We look for the biaxial strain in the (001) plane that brings the mean nearest-neighbour distance of ZnCd2Te2S (Imm2) to 2.590 Å, allowing a tolerance of 0.002 Å. The calculations use Stillinger-Weber in LAMMPS 22 Jul 2025. Calculations are available only at -2, -1, 0, +1 and +2 %, so the answer has to be one of these settings.

The search opens with a run at 0 %, which gives 2.607 Å. Because stretching a crystal usually moves its atoms apart and the current value is too high, the search moves to -1 %. The result there is 2.598 Å. The linear estimate from the last two runs is about -1.9 %. The nearest setting we can use is -2 %, giving 2.590 Å. Since this is within the tolerance of the target value, the search is complete after three runs.